How to pick, from crystals of space group P3m1, a crystal with a chosen Young's modulus

Using PBEsol in the unnamed plane-wave code, we calculate the Young's modulus of one candidate at a time, looking among 13 crystals of space group P3m1 for one that gives 109.42 GPa within 10.00 GPa.

Earlier calculations give the volume per atom for every candidate, as shown in the following table.

```
candidate,volume per atom (Å³)
In2SbP,29.8
AlGaSbP,24.2
FeCoNi,10.7
TaMo2SiC4,12.3
Mg2ZnCdS4,22.2
MgGePN,16.7
Mg2Cd4SeS5,24.5
LiCoIrSi,11.0
In3AsPN,22.7
Si5Sn,22.2
Ta2W2CN3,10.4
MgCdSe2,27.1
Al3Sb2As,27.0
```

Earlier results tell us something helpful about crystals of space group P3m1: those with a larger volume per atom mostly have a lower Young's modulus. We let this guide the search.

Our first calculation is for Al3Sb2As, with a result of 77.68 GPa. Since the value falls short, we look for a smaller volume per atom. Mg2Cd4SeS5 has 24.5 Å³, and its result is 47.09 GPa. For Mg2Cd4SeS5 the value went the wrong way, which the rule of thumb did not predict. This shows the volume per atom is only part of the story, and the search continues. Since the value falls short, we look for a smaller volume per atom. Mg2ZnCdS4 has 22.2 Å³, and its result is 52.85 GPa. We are below the target, so we go to MgGePN, whose volume per atom of 16.7 Å³ is smaller. This gives 103.45 GPa. This crystal matches the target closely enough, and the search is complete.